Pressure as a handle on the Fermi velocity of HfRh3 (Cu3Au type)

The goal is to find the pressure at which the Fermi velocity for HfRh3 (Cu3Au type) comes to 4.79 ×10⁵ m/s, within 0.02 ×10⁵ m/s. I ran PBE calculations in CP2K at several settings. Structural relaxation was done separately, with PBEsol, before any of these values were calculated. Runs are limited to 0, 5, 10, 15 and 20 GPa, and no other settings are available.

The first run, at 5 GPa, gives 4.56 ×10⁵ m/s. The value is below the target, but a single run doesn't show the direction. A second run at 15 GPa gives 4.80 ×10⁵ m/s. Good enough, as it's inside the tolerance, and the search ends there.